We search 11 crystals that contain sulfur for an elastic constant C11 of 80.5 GPa within 3.0 GPa, computing one candidate at a time with MACE-MPA-0 in MACE 0.3.16.

The table below lists the volume per atom of each candidate, taken from earlier calculations.

| candidate | volume per atom (Å³) |
|---|---|
| MnCu2PbS4 (I-42m) | 20.939 |
| FeNi3S8 (R-3) | 14.170 |
| Cd2TeS (R3m) | 31.287 |
| MgCuSeS (P3m1) | 22.408 |
| LiCdAgSiS4 (I-4) | 22.007 |
| Ni2SeS (P-6m2) | 14.499 |
| Be4CdTeS4 (R3m) | 18.303 |
| CdHg2S3 (P3m1) | 26.864 |
| SnS2 (I-42d) | 29.734 |
| Zn5CdSe4S2 (R3) | 23.523 |
| MgZn5S6 (R3) | 20.726 |

For crystals that contain sulfur, previous calculations show that volume per atom and elastic constant C11 mostly move in opposite directions. A larger volume per atom thus points to a lower elastic constant C11, and we choose accordingly.

The search begins with LiCdAgSiS4. The calculation yields an elastic constant C11 of 63.3 GPa.

That is too low, so the next candidate has a smaller volume per atom: MgZn5S6, with 20.726 Å³. It gives 107.0 GPa.

From a linear estimate, the target sits at a volume per atom of about 21.503 Å³. MnCu2PbS4, with 20.939 Å³, is the nearest candidate left and gives 72.3 GPa.

The search ends here without a match. The results so far and the rule that guides the search place the volume per atom of the wanted crystal between 20.726 Å³ and 20.939 Å³, but none of the untried candidates lies in that range. The closest result is that of MnCu2PbS4, at 72.3 GPa.